The question here is at which biaxial strain in the (100) plane the maximum zone-centre phonon frequency without LO shift of MoB (Cmcm) reaches 633.82 cm⁻¹, within 5.00 cm⁻¹. We answer it with PBEsol calculations in the unnamed plane-wave code. Runs can be done at 0, +1.2, +2.4 and +3.6 %, but not at any setting in between or beyond.

A first calculation at 0 % yields 701.85 cm⁻¹. The first run used the setting at one end of the range, and its value came out too high. That leaves only settings on one side, so the next run uses +1.2 %. It gives 674.77 cm⁻¹.

The last step went the right way but not far enough, so the next run is at +2.4 %, further on. It gives 646.87 cm⁻¹. That moved in the right direction without getting there, so we go on to +3.6 % and get 619.94 cm⁻¹. The target of 633.82 cm⁻¹ sits between the results of two neighbouring settings, +2.4 % and +3.6 %, but neither result is close enough. +2.4 % is the nearer of the two, with 646.87 cm⁻¹. Joining the two results with a straight line gives an estimate of about +3.0 %.